Finding a given net spin moment per atom among crystals of space group Pmmm that contain platinum

A net spin moment per atom of 0.722 μB, within 0.030 μB, is sought among 12 crystals of space group Pmmm that contain platinum. The net spin moment per atom of each candidate is obtained separately from a PBE calculation in FLEUR MaX-R8.1. Before these calculations, each structure was relaxed with PBEsol. The table below lists the density of states near the Fermi level for each candidate, taken from earlier calculations.

```
candidate,DOS within 0.2 eV of the Fermi level (states/eV per atom)
CoNiPtRu,1.546
MnCoNiPt,1.089
MnFe2Ni2Pt3,0.815
Fe2Ni2Pt3Ir,0.834
MnNiPdPt,0.883
MnCo2Pt,1.548
Fe3Ni3Pt2,0.682
Fe2Ni2CuPt3,0.846
CoNiPdPt,1.334
Co2Ni3Pt3,1.336
Mn2Ni3Pt3,0.926
AlFePtRh,0.750
```

Earlier results for crystals of space group Pmmm that contain platinum show that those with a higher density of states near the Fermi level mostly have a smaller net spin moment per atom, and this guides the choice of candidates.

The first candidate is MnCoNiPt, with a calculated net spin moment per atom of 1.117 μB. To bring the result down, a crystal with a higher density of states near the Fermi level is needed, and CoNiPtRu, with a density of states near the Fermi level of 1.546 states/eV per atom, gives 0.688 μB. As the result is too low, the search moves to a lower density of states near the Fermi level and takes Co2Ni3Pt3 (1.336 states/eV per atom), which comes out at 0.879 μB. After three runs, the closest result remains that of CoNiPtRu, at 0.688 μB. The search rule and the values obtained so far indicate that the wanted crystal has a density of states near the Fermi level between 1.336 states/eV per atom and 1.546 states/eV per atom, and as no untried candidate lies in that range, the search ends without a match.